# Tuning the mean nearest-neighbour distance of AlGa3O6 (Cm) through the share of Ga replaced by In

At which share of Ga replaced by In does AlGa3O6 (Cm) attain a mean nearest-neighbour distance of 1.8781 Å within 0.0070 Å? I address this question with PBEsol in the unnamed plane-wave code. For this question I was limited to 0, 33.3, 66.7 and 100 %.

The initial run at 0 % gives a value of 1.8565 Å. My first result, obtained at one limit of the settings, was below the target. With only one direction left to explore, I ran 33.3 % next and obtained 1.8804 Å. This matches the target of 1.8781 Å within the tolerance, so I stopped the search after two runs. I estimate by interpolation between the runs that 1.8781 Å exactly is reached at about 30.1 %.